A search was made among 10 films with (110) faces that contain chlorine for an electron affinity of 0.87 eV, within 0.10 eV, with each candidate calculated in turn using PBEsol in VASP 6.6.1.

For each candidate, the band gap obtained in earlier calculations is listed in the table that follows.

| candidate | crystal structure | film | band gap (eV) |
|---|---|---|---|
| CsLi2Cl3(110) | Cmcm | 21.9 Å | 5.33 |
| Rb4HCl3(110) | P4/mmm | 16.1 Å | 2.98 |
| Cs2SnCl6(110) | Fm-3m | 7.3 Å | 2.93 |
| CsKCl2(110) | – | 9 Å, Cs at the surface | 3.99 |
| Cu5Cl3F2(110) | – | 9 Å, F at the surface | 0.68 |
| AgCl(110) | rock salt | 9.6 Å | 0.79 |
| Cs2TiBr2Cl4(110) | Imm2 | 18.0 Å | 1.70 |
| LiAgCl2(110) | P4/mmm | 5.3 Å | 1.66 |
| Na2BrCl(110) | P4/mmm | 14.4 Å | 4.56 |
| CsTlICl(110) | P4mm | 13.7 Å | 2.87 |

Earlier results for films with (110) faces that contain chlorine showed that those with a larger band gap mostly had a smaller electron affinity, and this guided the choice of candidates. For Cu5Cl3F2(110), the first candidate, the calculated electron affinity was 4.14 eV. To lower the result, a candidate with a larger band gap was selected, namely CsKCl2(110) (3.99 eV). It gave 0.87 eV. This crystal matched the target of 0.87 eV, and the search ended after two runs.